Which shear strain between [1-100] and [0001] gives TiNbCo4 (R-3m) a mean nearest-neighbour distance of 2.4313 Å? We accept results within 0.0007 Å. The calculations use VASP 6.6.1 with PBEsol. The available settings are 0, +0.75, +1.5 and +2.25 %. Runs at any other setting are not possible.

We begin with 0 % and obtain 2.4349 Å. The first run used the setting at one end of the range, and its result was too high. Only settings on one side remain. The next run uses +1.5 % and gives 2.4269 Å. The linear estimate from the last two runs is about +0.68 %. The closest setting we can use is +0.75 %. There the result is 2.4310 Å. That is within the tolerance, so the search stops here.